# Finding the biaxial strain in the (001) plane that gives ThCr2Si2 (I4/mmm) the density of states near the Fermi level I want

The question is at which biaxial strain in the (001) plane the density of states near the Fermi level of ThCr2Si2 (I4/mmm) reaches 0.743 states/eV per atom, within 0.020 states/eV per atom, and PBEsol calculations in the unnamed code are used to find it. We can run the calculation at 0, +1, +2 and +3 % and at no other setting.

The search begins at 0 %, which gives 0.859 states/eV per atom.

The first run used the setting at the very end of the range, and its result was too high, so the search continued with the settings on the only side left, beginning with +1 %. It gave 0.791 states/eV per atom.

Following a linear estimate based on the last two runs, the target lies near +1.7 %. The nearest available choice, +2 %, gives 0.684 states/eV per atom.

Since +1 % and +2 % are neighbours and their results fall on either side of 0.743 states/eV per atom, there is no setting left between them to try. Neither is within the tolerance, so the best we can report is +1 % with 0.791 states/eV per atom, along with a linear estimate of about +1.4 % for where the target would be reached.

For reference, here are all the runs described above, in the order I made them:

| strain (%) | DOS within 0.2 eV of the Fermi level (states/eV per atom) |
|---|---|
| 0 | 0.859 |
| 1 | 0.791 |
| 2 | 0.684 |